The biaxial strain in the (001) plane that gives NbVO4 (Cmmm) a chosen density of states near the Fermi level

For NbVO4 (Cmmm), the density of states near the Fermi level depends on biaxial strain in the (001) plane. The aim is a value of 0.565 states/eV per atom, within 0.007 states/eV per atom. The calculations are done with PBEsol in GPAW. The settings at which a calculation may be performed are restricted to -1.6, -0.8, 0, +0.8 and +1.6 %.

The first run is at +1.6 %. It gives 0.521 states/eV per atom. The first run used a setting at one end of the range. Its result was too low. Only settings on one side remain. The next run uses 0 %. It gives 0.562 states/eV per atom. This is within the tolerance. The search ends here.